Which of 10 crystals of space group I4mm has a band gap of 1.82 eV, within 0.10 eV? To find out, the band gap is calculated with PBE in SIESTA for one candidate at a time.

The following table gives the mean atomic mass, known already, for all candidates.

| candidate | mean atomic mass (u) |
|---|---|
| YSc3In3N7 | 48 |
| BaCaTiO4 | 41 |
| LuMgScO4 | 44 |
| Ir4SiGe3 | 127 |
| RbLaIrO4 | 69 |
| NaLaIrO4 | 60 |
| SrLaGaO4 | 51 |
| TaNbS5 | 62 |
| KLaIrO4 | 62 |
| Cs2AlInBrCl5 | 66 |

For crystals of space group I4mm, earlier results link a higher mean atomic mass to a smaller band gap in most cases. The choice of the next candidate follows this rule.

A first calculation, for NaLaIrO4, yields a band gap of 0.00 eV. Since the value falls short of the target, the search moves to BaCaTiO4, whose mean atomic mass of 41 u is lower. Its result is 1.75 eV. With this result inside the tolerance, the search among the crystals stops here.